### Finding the biaxial strain in the (10-10) plane at which Sc3AlInN5 (R3m) reaches a target density

The goal is a density of 5.316 g/cm³ for Sc3AlInN5 (R3m), within 0.010 g/cm³, by adjusting the biaxial strain in the (10-10) plane. The runs below were done with PET-MAD-S 1.6 in UPET. The set of settings is fixed at -1.5, -0.75, 0, +0.75 and +1.5 %, and runs outside that set are not possible.

The first calculation is at 0 % and yields 5.265 g/cm³.
So far the result is too low, and because stretching a crystal usually lowers its density, the search moves to -0.75 %. That run gives 5.321 g/cm³.
That counts as a match for the target, and the search is finished after two runs.
Interpolated between the calculated points, the setting for exactly 5.316 g/cm³ is roughly -0.683 %.